This section seeks the biaxial strain in its plane that brings the band gap of CdPb3O4 (single layer) to 1.55 eV within 0.01 eV, using a series of PBEsol calculations in GPAW 26.7.0. The structures used here are those obtained from a previous relaxation with rev-vdW-DF2. The set of settings at which calculations were possible is limited to 0, +0.8, +1.6 and +2.4 %.

Calculated at 0 %, the value is 1.45 eV. A value that is too low at an extreme setting leaves only one direction open. Accordingly, +0.8 % was examined next, and it gave 1.49 eV. The value approached the target without reaching it, so the setting is taken further, to +1.6 %, where the result is 1.52 eV. Drawing a straight line through the two most recent results suggests about +2.40 %. The run is therefore made at +2.4 %, the nearest available setting, and yields 1.55 eV. Since this agrees with the target of 1.55 eV to within the tolerance, the search concludes after four runs.